**A target density of states near the Fermi level among crystals of space group Im-3m**

Here we search among 8 crystals of space group Im-3m for one with a density of states near the Fermi level of 1.507 states/eV per atom, within 0.040 states/eV per atom. Each candidate is calculated in turn with PBE in SIESTA. The table below gives the volume per atom for each candidate, as obtained in earlier calculations.

| candidate | volume per atom (Å³) |
|---|---|
| Ta7Nb | 18.27 |
| Ti7Nb | 17.37 |
| FeAu7 | 17.36 |
| Al4RhRu3 | 13.58 |
| NbAg7 | 17.98 |
| TaAu7 | 17.86 |
| Li4TiNb3 | 15.39 |
| TaW7 | 16.38 |

For crystals of space group Im-3m, earlier results suggest that the density of states near the Fermi level is mostly higher where the volume per atom is larger. We let this guide the search. We start with Li4TiNb3, which gives 0.556 states/eV per atom. Since this falls short, the next candidate should have a larger volume per atom. We take TaAu7, with 17.86 Å³, and get 1.484 states/eV per atom. With this result inside the tolerance, the search has found its crystal after two runs.